We want to find the share of Ge replaced by Pb at which the volume per atom of GeTe (R3m) reaches 28.0 Å³, within 0.9 Å³. We answer this with calculations using PBEsol in GPAW. The runs are limited to 0, 50, 75 and 100 %.

The first run is at 50 %. It gives 30.6 Å³. This is above the target. We cannot yet tell which way to move. A second run at 100 % gives 33.2 Å³.

A straight line through the last two runs reaches the target at about 0 %. The nearest setting we can use is 0 %. It gives 26.1 Å³. The search ends without a match. The target is 28.0 Å³. The results for 0 % and 50 % lie on either side of it, but neither is close enough. The best is 0 %, which gave 26.1 Å³. Linear interpolation puts the target at about 21 %.